Biaxial strain in the (100) plane as a control on the strain normal to the plane of LuGe2 (Cmmm)

At which biaxial strain in the (100) plane would the strain normal to the plane of LuGe2 (Cmmm) come to 1.5 %, within 0.1 %? We answered this with PBEsol runs in the unnamed plane-wave code. Only the settings -2, -1, +1 and +2 % were accessible to the calculations.

The first run, at +1 %, gave -0.7 %.

The value was too low. Since a crystal that is stretched in a plane usually gets thinner across it, the next run used -2 %, which gave 1.5 %.

This was within the tolerance, and the search ended after two runs.